Target: a minimum direct gap of 3.4 eV, within 0.1 eV, among 12 crystals of three elements. Method: B3LYP in PySCF, one candidate per run. Before these calculations, the crystal structures had been relaxed with PBE+D3(BJ). Known values of the mean atomic mass for the candidates are as follows.

```json
[
  {"candidate": "In2TeSe", "structure": "R3m", "mean atomic mass (u)": 109.05},
  {"candidate": "AlB3N4", "structure": "Pmm2", "mean atomic mass (u)": 14.43},
  {"candidate": "WMoSe4", "structure": "P-6m2", "mean atomic mass (u)": 99.28},
  {"candidate": "HfSeS", "structure": "P2/m", "mean atomic mass (u)": 96.51},
  {"candidate": "SnSeS", "structure": "P2/m", "mean atomic mass (u)": 76.58},
  {"candidate": "InAuCl4", "structure": "C2/m", "mean atomic mass (u)": 75.60},
  {"candidate": "Sn2Se3S", "structure": "P3m1", "mean atomic mass (u)": 84.40},
  {"candidate": "AlInS3", "structure": "Cm", "mean atomic mass (u)": 47.60},
  {"candidate": "AgBiCl4", "structure": "C2/m", "mean atomic mass (u)": 76.44},
  {"candidate": "Hf2Se3S", "structure": "P3m1", "mean atomic mass (u)": 104.33},
  {"candidate": "Cd2AsI", "structure": "P3m1", "mean atomic mass (u)": 106.66},
  {"candidate": "GePbAs2", "structure": "R3m", "mean atomic mass (u)": 107.42}
]
```

Among crystals of three elements, a higher mean atomic mass has mostly gone together with a smaller minimum direct gap in earlier results. The search uses this as a guide.

The first candidate is Cd2AsI, with a minimum direct gap of 0.9 eV. The value is too low. We move to a lower mean atomic mass and take InAuCl4 (75.60 u), which gives 2.3 eV. A straight line through the last two results puts the target at a mean atomic mass of about 51.20 u. Of the remaining candidates, AlInS3 comes nearest (47.60 u), and it gives 3.2 eV. The value is too low, so the search turns to a lower mean atomic mass: AlB3N4, at 14.43 u, gives 4.8 eV. The search is concluded at this step. Given the rule that guided it and the values obtained, the mean atomic mass sought lies between 14.43 u and 47.60 u. Among the candidates that have not been tried, there is none in this range. For comparison, the closest result was that of AlInS3, at 3.2 eV, after four runs in total.